The task is to find the strain along [0001] under uniaxial stress at which MoN (NiAs type) has a density of 9.20 g/cm³. A deviation of 0.01 g/cm³ is allowed. Each run is a calculation with PBE, done in GPAW 26.7.0. A calculation is possible at -2.4, -1.2, 0, +1.2 and +2.4 %, but at no other setting.

We start at −1.2 %. The result is 9.15 g/cm³.

The value so far is too low. We know that stretching a crystal usually lowers its density. So the next setting is −2.4 %, on the side this points to. It gives 9.20 g/cm³.

With 9.20 g/cm³, the run at −2.4 % meets the target. The search is over after two runs.